At which biaxial strain in the (001) plane does the minimum direct gap of ZrO2 (P4_2/nmc) reach 5.681 eV, within 0.006 eV? This is answered by calculations with G0W0@PBE in VASP. The structures were not relaxed with the method used here but were obtained earlier with PBEsol. The admissible settings are -1.5, -1, -0.5 and 0 %, and no values between them are computed.

We begin at -1 %, which yields 5.757 eV.

The value is too high. To learn which way it moves, a second run is made at -1.5 %, and the result is 5.795 eV.

The last two results, joined by a straight line, meet the target at about 0.00 %. At 0 %, the available setting closest to this, the result is 5.680 eV.

The result lies within the tolerance of the target value, and the search stops after three runs.

The table that follows summarizes every run above, ordered as performed.

```
strain (%)  minimum direct gap (eV)
-1                            5.757
-1.5                          5.795
0                             5.680
```